The aim is to find the biaxial strain in its plane at which the film height of HfTeSe (single layer) reaches 3.06 Å within 0.01 Å. Each run uses r2SCAN in VASP 6.6.1. Only the settings 0, +1.5, +3 and +6 % are available for calculation.

At 0 %, the first run yields 3.27 Å.

At the starting setting, which lies at one end of the range, the value came out too high. All remaining candidates lie on one side of this setting. Of these, +3 % was run next. Its result is 3.16 Å.

From a straight line through the last two results, the target lies at about +5.7 %. The next run is at +6 % and gives 3.06 Å.

This is within the tolerance. The search is complete.